**Which of the crystals of three elements reaches the wanted Young's modulus?**

We search 12 crystals of three elements for one with a Young's modulus of 116.1 GPa, within 9.0 GPa, and calculate each candidate in turn with PET-OMat-S in UPET 0.3.1. We start from the mean nearest-neighbour distance of each candidate, which earlier calculations provide. These values appear in the table below.

| candidate | mean nearest-neighbour distance (Å) |
|---|---|
| YScN2 (Fd-3m) | 2.3376 |
| Al5PtRh4 (P4/m) | 2.6089 |
| Si4Ge5Pb (Cm) | 2.4455 |
| Cd3CoSe4 (Amm2) | 2.5444 |
| YIn2Ru3 (P6/mmm) | 2.7999 |
| CoNiSn2 (Pnnm) | 2.5951 |
| RuMoSi (P-62m) | 2.4560 |
| Ti6AlNi (Pm-3) | 2.5320 |
| Rb3NaH4 (Pmmm) | 2.7935 |
| SrAl2Ga2 (C2/m) | 2.7774 |
| ScHf2V (Pmm2) | 2.9848 |
| FeAuSi2 (Pmn2_1) | 2.3669 |

We choose candidates using a trend from earlier results for crystals of three elements: where the mean nearest-neighbour distance is larger, the Young's modulus is mostly lower.

We begin with SrAl2Ga2 and obtain a Young's modulus of 63.9 GPa.

We need a higher result, so we take CoNiSn2, with a smaller mean nearest-neighbour distance of 2.5951 Å. The calculation gives 116.9 GPa.

This crystal meets the target of 116.1 GPa, so the search ends after two runs.